Calculations with LDA in SIESTA are used to identify which of 9 films that contain antimony reaches an ionisation energy of 5.17 eV, within 0.02 eV, by taking the candidates one at a time. The structures used here were not relaxed with the same method but had been relaxed beforehand with PBE.

Each candidate's band gap is available from earlier calculations, and the table that follows sets these values side by side.

```
candidate,crystal structure,film,band gap (eV)
Ga2InSbAs2(11-20),P3m1,4.3 Å,1.328
GaSb(110),zinc blende,13.2 Å,0.396
Al3GaSb3As(11-20),R3m,10.8 Å,0.585
Al2InSb2As(11-20),P3m1,8.7 Å,0.907
Al6SbAs4P(010),Cm,12.3 Å,0.855
Al3GaSb4(11-20),R3m,8.8 Å,0.771
GaAlSb2(010),Cm,8.8 Å,0.767
AuGe2SbTe5(11-20),P3m1,4.2 Å,0.264
Ga2SbAs(11-20),R3m,4.2 Å,1.231
```

In earlier results for films that contain antimony, a larger band gap has mostly been accompanied by a higher ionisation energy. We use this trend to decide which of the candidates to examine. We start with Al2InSb2As(11-20), for which the calculation gives 4.95 eV. Because the last value is too low, the next candidate should have a larger band gap. Ga2SbAs(11-20), at 1.231 eV, is chosen and yields 5.16 eV. Because this result meets the target of 5.17 eV within the tolerance, this crystal is the one the search was after.